# The biaxial strain in the (001) plane at which MgF2 (rutile) reaches a target minimum direct gap

We look for the biaxial strain in the (001) plane at which the minimum direct gap of MgF2 (rutile) reaches 9.404 eV within 0.006 eV, and answer this with HSE06@PBE calculations in GPAW 26.7.0. Before these calculations, the crystal structures are relaxed with PBEsol. The available settings are -1, -0.5, 0, +0.5 and +1 %, and no others.

The search begins at 0 %, where the result is 9.342 eV. This lies below the target, and a single run does not show which way to go, so we make a second run at +1 %, which gives 9.276 eV.

A straight line through the last two runs reaches the target at about -0.94 %. The nearest available setting is -1 %, and it gives 9.405 eV. The result meets the target within the tolerance, and the search stops after three runs.